**Looking through films with (11-20) faces that contain tin for a wanted electron affinity**

Candidates: 14 films with (11-20) faces that contain tin. Wanted: an electron affinity of 3.57 eV, allowing 0.05 eV. Each is calculated in turn with PBE in SIESTA 5.4.2.

Previously calculated band gap per candidate:

| candidate | crystal structure | film | band gap (eV) |
|---|---|---|---|
| Si2Sn(11-20) | P3m1 | 6.2 Å, H-capped | 1.52 |
| SnPbSeS(11-20) | R3m | 8.5 Å | 1.07 |
| Ge4SnTe4S(11-20) | R3m | 8.4 Å | 0.81 |
| ScTaPd2Sn2(11-20) | R3m | 4.5 Å | 0.24 |
| SiGe2Sn(11-20) | R3m | 8.3 Å, H-capped | 1.04 |
| Mg2Sn2TeSeC2(11-20) | – | 8 Å, Se at the surface | 0.16 |
| MgSnAs2(11-20) | R3m | 8.7 Å | 0.54 |
| Ge3Sn(11-20) | R3m | 4.2 Å, H-capped | 1.69 |
| ZrHfNi2Sn2(11-20) | R3m | 4.3 Å | 0.32 |
| SiSnC2(11-20) | R3m | 6.7 Å | 0.37 |
| Ge2SnTe3(11-20) | – | 13 Å, Sn at the surface | 0.23 |
| Ge2Sn(11-20) | P-3m1 | 8.6 Å, H-capped | 0.63 |
| MgSnTeC(11-20) | R3m | 7.8 Å | 0.23 |
| SiSn3(11-20) | R3m | 6.7 Å, H-capped | 1.05 |

Earlier results for films with (11-20) faces that contain tin show that those with a larger band gap mostly have a smaller electron affinity. Used this to choose the next candidate. For Ge3Sn(11-20), taken first, the calculated electron affinity is 3.20 eV. Too low, so next a crystal with a smaller band gap: SnPbSeS(11-20) (band gap 1.07 eV), which gives 3.37 eV. From a linear estimate the target should lie at a band gap of about 0.34 eV. The nearest candidate still untried is ZrHfNi2Sn2(11-20), at 0.32 eV, which gives 3.55 eV. ZrHfNi2Sn2(11-20) meets the target with 3.55 eV, after three runs.